The search concerns 12 crystals of space group P-4m2, of which one with a bulk modulus of 38.5 GPa (within 3.0 GPa) is wanted. Each bulk modulus is calculated separately with PET-OMAD-S in UPET.

The table below lists the volume per atom of the candidates as known from earlier calculations.

```
candidate    volume per atom (Å³)
LuYNi2Sb2                    20.2
Ga4SbP2N                     19.3
TaNbRu2Sb2                   19.1
Cu2ICl                       22.3
MgCd3Te4                     34.0
InCuTe2                      29.8
ZnBeS2                       16.6
ZnBeTe2                      25.0
LiIn3As2Se2                  27.0
Ga3InB2P6                    17.6
ZnBeSe2                      19.5
Si7C                         17.2
```

For crystals of space group P-4m2, a larger volume per atom has mostly been found together with a lower bulk modulus. The next candidate is chosen on this basis.

A bulk modulus of 84.0 GPa is obtained for the first candidate, ZnBeS2. As the value is too high, Cu2ICl is calculated next, its volume per atom being larger at 22.3 Å³. The result is 53.7 GPa. The last two results, joined by a straight line, suggest a volume per atom of about 25.2 Å³. Among those left, ZnBeTe2 (25.0 Å³) is closest, and it gives 53.3 GPa. The value lies above the target. The next candidate, LiIn3As2Se2, has a larger volume per atom (27.0 Å³) and yields 40.3 GPa. The target value of 38.5 GPa is reached with this crystal, after four runs in total.